The question for this part of the work was at what share of Se replaced by S the lattice parameter a of Ti2TeSe3 (P3m1) comes to 3.471 Å, within 0.010 Å. We answered it with PBE+D3(BJ) calculations in VASP. Only the settings 0, 33.3, 66.7 and 100 % were available for runs, and no values between them have been computed.

At 100 %, the first calculation returned 3.364 Å.

Since the first result was too low and had come from a setting at the edge of the range, every remaining candidate lay on a single side of it. The search moved to 66.7 %, and this run gave 3.414 Å.

A straight line through the last two runs reaches the target at about 29 %. The nearest available setting is 33.3 %, and the run there gave 3.439 Å.

That step was in the right direction but fell short, and going on to 0 % gave 3.492 Å.

With the neighbouring settings 0 % and 33.3 % bracketing the target of 3.471 Å but neither result within the tolerance, the search concluded without success. Of the two, 0 % came nearest, at 3.492 Å. Linear interpolation between them gives an estimate of about 13 %.

The table below lists all runs described so far, in the order in which they were made.

| share replaced (%) | a (Å) |
|---|---|
| 100 | 3.364 |
| 66.7 | 3.414 |
| 33.3 | 3.439 |
| 0 | 3.492 |